The aim is to find, among 10 crystals of space group Cm, one with an effective hole mass of 0.267 mₑ, within 0.020 mₑ. Candidates are calculated one by one with r2SCAN in the unnamed code. Earlier calculations give the minimum direct gap of each candidate:

| candidate | minimum direct gap (eV) |
|---|---|
| Y3Al2GaIn2N8 | 1.961 |
| SiC11 | 2.838 |
| CdCu2SiSeS3 | 1.243 |
| GaInN2 | 0.814 |
| AlGaIn2Sb3As | 0.396 |
| CaMg2ZnCd2Se6 | 2.043 |
| GaB4As5 | 0.998 |
| Al7Sb4As3 | 1.386 |
| AlIn5As2P4 | 1.087 |
| Al4SbAs3 | 1.540 |

Trend from earlier results, limited to crystals of space group Cm: larger minimum direct gap, mostly larger effective hole mass. Candidates are picked accordingly.

1. First calculated: CdCu2SiSeS3, at 0.537 mₑ.
2. To bring the value down, GaInN2 is taken next, with a smaller minimum direct gap of 0.814 eV. It gives 0.265 mₑ.

It matches the target of 0.267 mₑ. Search complete after two runs.